# Finding the biaxial strain in the (001) plane that gives Cu2ZnSnS4 (I-4) a chosen mean nearest-neighbour distance

The task is to find the biaxial strain in the (001) plane at which Cu2ZnSnS4 (I-4) has a mean nearest-neighbour distance of 2.3564 Å, within 0.0010 Å, using HISS in the unnamed plane-wave code. The choice is limited to 0, +1.2, +2.4 and +3.6 %, since runs are possible only there.

A first run at 0 % yields 2.3391 Å. The value so far is too low. Since stretching a crystal usually moves its atoms apart, the next setting is +1.2 %, which gives 2.3478 Å.

By a straight line through the last two points the target lies at about +2.4 %. The run at +2.4 %, nearest to it, gives 2.3564 Å. This meets the target of 2.3564 Å within the tolerance after three runs.

The complete set of runs, in chronological order, is given in the table.

| strain (%) | mean nearest-neighbour distance (Å) |
|---|---|
| 0 | 2.3391 |
| 1.2 | 2.3478 |
| 2.4 | 2.3564 |